### Finding the biaxial strain in the (010) plane that gives CuSbSe2 (Pnma) a target strain normal to the plane

Using PET-MAD-S 1.6 in UPET 0.3.1, we looked for the biaxial strain in the (010) plane at which the strain normal to the plane of CuSbSe2 (Pnma) equals -1.19 % to within 0.10 %. The calculations can only be carried out at -2.4, -1.2, +1.2 and +2.4 %, so the answer has to come from among these settings.

At -1.2 %, the first calculation yields 0.88 %. Our current value is too high. Physics points the way here: a crystal that is stretched in a plane usually gets thinner across it. Following that, we moved to +1.2 % and obtained -0.78 %. The direction is right but the step was too small. Going further to +2.4 % gives -1.51 %. The target of -1.19 % lies between the results for +1.2 % and +2.4 %, two neighbouring settings, and neither is close enough to count. The search therefore ends with +2.4 % as the closest setting, at -1.51 %. Linear interpolation between the two results suggests the target would be reached at about +1.9 %.